For NiCu2Ag3Sn2 (Pmm2), the aim is a density of 9.793 g/cm³, within 0.006 g/cm³, by adjusting the biaxial strain in the (001) plane. Each run is calculated with PBEsol in VASP 6.6.1. No settings other than -2.25, -1.5, -0.75 and 0 % were accessible to the calculations.

The first run, at -1.5 %, gives 9.880 g/cm³. Since stretching a crystal usually lowers its density and the present value is too high, 0 % is the natural next setting. It yields 9.794 g/cm³. This is close enough to the target, and two runs suffice.